To identify which of 14 films with (100) faces had an electron affinity of 5.580 eV within 0.200 eV, the candidates were calculated individually with PBE in VASP. These calculations were performed on structures relaxed in advance with PBEsol. Earlier calculations had already provided the band gap for each candidate, as shown below.

| candidate | crystal structure | film | band gap (eV) |
|---|---|---|---|
| PbO2(100) | Pbcn | 10.1 Å | 0.2 |
| BaSrHf2O6(100) | I-42m | 8.7 Å | 3.5 |
| ZrO2(100) | P4_2/nmc | 7.2 Å | 3.5 |
| SiGe(100) | I-4m2 | 7.9 Å, H-capped | 1.1 |
| Sb2PClO(100) | P4/nmm | 7.8 Å | 0.5 |
| AlGa2SbAs2(100) | Pmn2_1 | 8.2 Å | 0.9 |
| TiO2(100) | P4_2/mnm | 11.5 Å | 2.1 |
| AlBN2(100) | Pmn2_1 | 9.9 Å | 2.9 |
| GaIn2As3(100) | I-4m2 | 4.2 Å | 1.1 |
| GeO2(100) | – | 11 Å, O at the surface | 2.2 |
| ZrHfO4(100) | P2_1 | 15.1 Å | 3.5 |
| NbAlO4(100) | C2/m | 5.8 Å | 3.7 |
| RbGeCl3(100) | P2_1/m | 21.9 Å | 3.7 |
| Mg2Si2SeO5(100) | – | 12 Å, Se at the surface | 0.8 |

In earlier results for films with (100) faces, crystals whose band gap was larger mostly had a smaller electron affinity. Candidates were chosen with this in mind. The search began with ZrHfO4(100), which gave an electron affinity of 3.688 eV. To raise the result, a candidate with a smaller band gap was selected, namely TiO2(100) (2.1 eV). It gave 5.493 eV. The value agreed with the target of 5.580 eV, so this crystal was taken as the one sought.